# Selection from crystals of space group Pm that contain nitrogen by minimum direct gap

Calculations with mBJ in VASP 6.6.1 are made one candidate at a time to find which of 14 crystals of space group Pm that contain nitrogen has a minimum direct gap of 0.7 eV, within 0.1 eV. Structural relaxation preceded these calculations and was carried out with PBE.

Each candidate is listed below with its mean atomic mass, which is already known.

| candidate | mean atomic mass (u) |
|---|---|
| GaIn5N6 | 60.66 |
| Al2InBN4 | 29.45 |
| AlGa3In2N6 | 45.82 |
| YAlGa2N4 | 38.92 |
| Sc3GaN4 | 32.58 |
| ScAlGa2N4 | 33.43 |
| Al3Ga3In2N8 | 39.49 |
| ZrSi4GeN8 | 27.73 |
| Ga3In4BN8 | 49.46 |
| YAl2InN4 | 39.21 |
| Si4GeSnN8 | 29.70 |
| ZrSi2Ge3N8 | 34.10 |
| HfSi2Ge3N8 | 40.33 |
| Si5GeN8 | 23.22 |

The choice of candidates follows a trend seen in earlier results for crystals of space group Pm that contain nitrogen, where a higher mean atomic mass mostly goes with a smaller minimum direct gap.

First, Al2InBN4 is calculated. Its minimum direct gap is 2.9 eV. This is above the target, so the next candidate has a higher mean atomic mass: Ga3In4BN8, with a mean atomic mass of 49.46 u. It gives 1.3 eV. Linear estimation from the last two results places the target near a mean atomic mass of 56.96 u. The closest remaining candidate is GaIn5N6, at 60.66 u, which gives 0.7 eV. This matches the target within the tolerance, so this crystal is the one sought.